**Searching crystals that contain tin for a target minimum direct gap**

Using SCAN in GPAW, we calculate the minimum direct gap of candidates from a set of 14 crystals that contain tin, one at a time, until one lies within 0.10 eV of 1.57 eV. Structure relaxation was done beforehand, using PBEsol.

For every candidate, the mean atomic mass is known beforehand and listed here.

```
candidate,mean atomic mass (u)
TiNiSn (half-Heusler),75.1
Cu2ZnSnS4 (I-42m),54.9
NaSnN (P6_3mc),51.9
SnO2 (P3_221),50.2
GeSnO4 (Pmn2_1),42.6
Si2SnO6 (C2),30.1
Si3Sn (P-4m2),50.7
HfSnO4 (Cmmm),60.2
Si3SnO8 (C2),27.6
ZrNiSn (half-Heusler),89.5
Si3SnO8 (P-4),27.6
Si2GeSnO8 (P2),31.3
TaCoSn (half-Heusler),119.5
SnC3O8 (C2),23.6
```

The choice is guided by what earlier results show for crystals that contain tin: where the mean atomic mass is higher, the minimum direct gap is mostly smaller.

We start with Si3Sn, which gives 0.73 eV. To bring the result up, we choose Si2GeSnO8, whose mean atomic mass of 31.3 u is lower. Its result is 3.62 eV. From a straight line through the last two results, the target should sit at a mean atomic mass of about 45.1 u. GeSnO4, with 42.6 u, is the nearest remaining candidate and gives 1.59 eV. This crystal meets the target of 1.57 eV within the tolerance, so we stop after three runs.